# Screening of crystals that contain hafnium for a target band gap

This search looked for a crystal among 10 crystals that contain hafnium with a band gap of 2.4 eV, within 0.2 eV. The band gap was computed one candidate at a time, with r2SCAN+rVV10 in the unnamed plane-wave code. The table below gives the mean atomic mass of every candidate, which was known before the search.

\begin{tabular}{lr}
\hline
candidate & mean atomic mass (u) \\
\hline
SrHfBr6 (Fm-3m) & 93.2 \\
HfO2 (CdI2 type) & 70.2 \\
Hf2Ge (I4/mcm) & 143.2 \\
SrHfN2 (R-3m) & 73.5 \\
HfO2 (P4\_2/nmc) & 70.2 \\
HfI4 (C2/c) & 137.2 \\
HfOs (CsCl type) & 184.4 \\
HfO2 (P4\_2/mnm) & 70.2 \\
HfO2 (P6\_3mc) & 70.2 \\
HfO2 (Pnma) & 70.2 \\
\hline
\end{tabular}

The choice was guided by earlier results for crystals that contain hafnium, in which a higher mean atomic mass was mostly found together with a smaller band gap. The first candidate was HfO2 (CdI2 type), with a calculated band gap of 4.9 eV. Since the result was above the target, I moved to a higher mean atomic mass and took Hf2Ge (143.2 u). This gave 0.0 eV. Since the result was below the target, I moved to a lower mean atomic mass and took SrHfBr6 (93.2 u). This gave 3.3 eV. The value was too high. The next candidate therefore had a higher mean atomic mass: HfI4, with 137.2 u, which gave 2.3 eV. This matched the target of 2.4 eV, and the search was stopped.